### How the biaxial strain in the (010) plane controls the minimum direct gap of MgTa2SnO8 (Amm2)

In this exercise we ask at which biaxial strain in the (010) plane the minimum direct gap of MgTa2SnO8 (Amm2) reaches 4.78 eV, within 0.01 eV. We answer the question with r2SCAN0 calculations in VASP 6.6.1. Before these calculations, all structures were relaxed with a different method, PBE. The set of possible settings is fixed: runs can be made at -1, -0.5, 0, +0.5 and +1 %, but not at any other value.

Our first run is at 0 %, and it comes out at 4.87 eV. Because the result is too high and a single run says nothing about the direction, we add a run at +0.5 %. The result is 4.91 eV.

The linear estimate based on the last two runs is about -1.12 %. Since -1 % is the nearest setting we have, we run there and find 4.76 eV. One of the runs at -1 % and 0 % is above the target and the other below, so we choose -0.5 % between them. The result is 4.82 eV. At this point the search stops without success: the settings -1 % and -0.5 % are adjacent, their results bracket the target of 4.78 eV, and both lie outside the tolerance. The nearest result belongs to -1 % and is 4.76 eV. A straight line through the two points crosses the target near -0.83 %.